The aim is to identify, from 13 crystals with the rock-salt structure, a crystal whose lattice parameter a equals 4.3128 Å with a tolerance of 0.0500 Å. Candidates are calculated one after another with PBEsol in ABINIT. The table below lists the previously known mean atomic mass of each candidate.

| candidate | mean atomic mass (u) |
|---|---|
| YbS | 102.56 |
| CeO | 78.06 |
| TbN | 86.47 |
| CaO | 28.04 |
| HfC | 95.25 |
| LaS | 85.48 |
| ZrC | 51.62 |
| SmS | 91.21 |
| CeSb | 130.94 |
| LaP | 84.94 |
| YbSe | 126.01 |
| TiC | 29.94 |
| NdN | 79.12 |

Previous results for crystals with the rock-salt structure reveal a positive correlation: those with a higher mean atomic mass mostly exhibit a larger lattice parameter a. This informs the order of evaluation.

1. The search starts with YbS, yielding 5.4981 Å.
2. The result is above the target, so ZrC, with a lower mean atomic mass of 51.62 u, is calculated next and gives 4.6708 Å.
3. A linear estimate from the last two results suggests that the target corresponds to a mean atomic mass near 29.58 u. The nearest remaining candidate is TiC, with 29.94 u, which yields 4.2948 Å.

This crystal thus satisfies the target, and the search ends after three runs in total.